Finding which of the crystals that contain strontium reach a wanted formation energy

The aim is to find which of 10 crystals that contain strontium has a formation energy of -1.8014 eV/atom, within 0.0700 eV/atom. The formation energy is calculated for one candidate at a time, with PBEsol in VASP.

For all candidates, the mean atomic mass is known in advance. It is listed in the following table.

```
candidate	structure	mean atomic mass (u)
SrLi3GaTe4	P-43m	76.5
Sr2NiCuP2	P-6m2	59.9
SrSiGePbO6	Pmmm	49.2
KSrGeO3F	P-6m2	38.0
SrTiSi2Sn2	Amm2	71.5
Sr2ZnPdO4	P4/mmm	51.4
SrLuCuS3	Cmcm	70.4
BaSrMnWO6	R-3m	56.0
SrPdO2	P4/mmm	56.5
Sr2FeMoO6	Fm-3m	42.3
```

Among crystals that contain strontium, a higher mean atomic mass mostly goes with a higher formation energy, as earlier results show. The search uses this to choose the next candidate.

The search starts with BaSrMnWO6, which gives -2.5245 eV/atom.

A result that is too low calls for a higher mean atomic mass. The candidate SrLuCuS3 has 70.4 u. It yields -1.7538 eV/atom.

With this result, the target of -1.8014 eV/atom is met within the tolerance. The crystal sought has thus been found.